The task was to determine the thickness of a film with (100) faces that brings the mean nearest-neighbour distance of W5Mo (C2/m) to 2.6490 Å within 0.0040 Å. I used r2SCAN in VASP 6.6.1 for this. Please keep in mind that the runs are restricted to 4.7, 9.5, 14.2 and 18.9 Å.

The first run, at 18.9 Å, gave 2.7013 Å. With the extreme setting of the first run giving too high a result, every remaining candidate lay on a single side of it. Of these, 9.5 Å was tried next, and the calculation returned 2.6487 Å. As this is within the tolerance, no further runs were needed. The search took two runs in total.